**Surface energy among films that contain yttrium**

Task: among 9 films that contain yttrium, find one with a surface energy of 1.04 J/m², within 0.04 J/m². Each candidate is calculated in turn with r2SCAN in VASP. The table below gives the mean nearest-neighbour distance for each candidate. The values come from earlier calculations.

```json
[
  {"candidate": "YSc5N6(010)", "crystal structure": "Cmmm", "film": "20.4 Å", "mean nearest-neighbour distance (Å)": 2.231},
  {"candidate": "YSn3(111)", "crystal structure": "Cu3Au type", "film": "13.4 Å", "mean nearest-neighbour distance (Å)": 3.142},
  {"candidate": "YB2(11-20)", "crystal structure": "P6/mmm", "film": "8.2 Å", "mean nearest-neighbour distance (Å)": 2.048},
  {"candidate": "YAs(001)", "crystal structure": "rock salt", "film": "5.7 Å", "mean nearest-neighbour distance (Å)": 2.865},
  {"candidate": "YGa3(111)", "crystal structure": "Cu3Au type", "film": "9.7 Å", "mean nearest-neighbour distance (Å)": 2.903},
  {"candidate": "KYS2(11-20)", "crystal structure": "R-3m", "film": "4.1 Å", "mean nearest-neighbour distance (Å)": 2.736},
  {"candidate": "YCuAs2(100)", "crystal structure": "P4/nmm", "film": "3.9 Å", "mean nearest-neighbour distance (Å)": 2.559},
  {"candidate": "NaYS2(11-20)", "crystal structure": "R-3m", "film": "6.0 Å", "mean nearest-neighbour distance (Å)": 2.682},
  {"candidate": "YAuSn(110)", "crystal structure": "half-Heusler", "film": "11.7 Å", "mean nearest-neighbour distance (Å)": 2.856}
]
```

Earlier results for films that contain yttrium show that a larger mean nearest-neighbour distance mostly goes with a lower surface energy. We use this to choose.

We begin with KYS2(11-20) and get 0.59 J/m². The result is below the target. We pick a crystal with a smaller mean nearest-neighbour distance. This is YCuAs2(100), at 2.559 Å. It gives 1.02 J/m². This crystal matches the target. The search ends.